Setting the band gap of MgZnSe2 (P3m1) by varying the biaxial strain in the (0001) plane

Which biaxial strain in the (0001) plane gives MgZnSe2 (P3m1) a band gap of 1.852 eV, allowing 0.004 eV? The answer comes from calculations with PBEsol+D3(BJ), run in SIESTA. Runs can only be done at -1.6, -0.8, 0, +0.8 and +1.6 %. Nothing in between is available.

The search begins at 0 %, with a result of 1.823 eV.

Too low so far, and one run alone gives no direction. At −1.6 %, the second run yields 1.854 eV.

This meets the tolerance, which ends the search after two runs.